Target: a band gap of 2.434 eV, within 0.100 eV, among 9 crystals that contain aluminium. Each candidate is calculated separately with PBEsol in VASP 6.6.1. For each candidate, the formation energy from earlier calculations is as follows.

| candidate | structure | formation energy (eV/atom) |
|---|---|---|
| Ca2NbAlO6 | Fm-3m | -3.0892 |
| TiAl2Co | Pmn2_1 | -0.4116 |
| AlCoO3 | cubic perovskite | -0.9066 |
| Y2ScAl3N6 | P3m1 | -1.3797 |
| MgZrAl2O6 | Imm2 | -3.1011 |
| TaAl10Fe | P312 | -0.1489 |
| Y3Al3Ga2N8 | Cm | -1.0714 |
| AlGa3SbAs2P | Pm | -0.2861 |
| Al2PtRh | C2/m | -0.7635 |

For crystals that contain aluminium, earlier results indicate that the band gap is mostly smaller when the formation energy is higher. This is used to select candidates. Run 1: AlCoO3, band gap 0.000 eV. The result is too low. Ca2NbAlO6, with a lower formation energy of -3.0892 eV/atom, follows and gives 3.010 eV. Too high. Moving to a higher formation energy, Y2ScAl3N6 (-1.3797 eV/atom) is calculated next and gives 2.373 eV. With a deviation from 2.434 eV inside the tolerance, this crystal is the one sought.